Finding a suitable bulk modulus among crystals that contain mercury

The task is to find which of 13 crystals that contain mercury has a bulk modulus of 65.3 GPa, within 0.8 GPa. We shall calculate the bulk modulus with Stillinger-Weber in LAMMPS 22 Jul 2025, taking one candidate after another. The table below lists the volume per atom of each candidate, taken from earlier calculations.

```
candidate            volume per atom (Å³)
Hg4Se3S (Pm)                       27.345
Cd4HgS5 (I-4)                      24.893
Hg5TeSe2S2 (C222)                  27.893
HgSe (wurtzite)                    28.149
ZnCdHg4S6 (Cm)                     24.145
Cd3HgTe3S (R3m)                    31.472
Cd7HgSe2S6 (Cm)                    25.564
Hg5Se4S (R3m)                      27.496
Zn5Cd2HgS8 (Pm)                    21.640
Zn4Hg2Te3Se3 (P3m1)                27.038
Hg6Te4SeS (C222)                   31.178
Cd2Hg2Te3Se (R3m)                  32.341
Zn3HgTe2Se2 (Cm)                   26.765
```

A helpful pattern from earlier results on crystals that contain mercury is that a larger volume per atom usually comes with a lower bulk modulus. We follow it when choosing.

First, Cd2Hg2Te3Se: the calculation gives 44.5 GPa. Too low. Following the rule of thumb, we move to a smaller volume per atom and try Zn3HgTe2Se2 (26.765 Å³), which gives 65.8 GPa. This is close enough, so this crystal is our answer after two runs.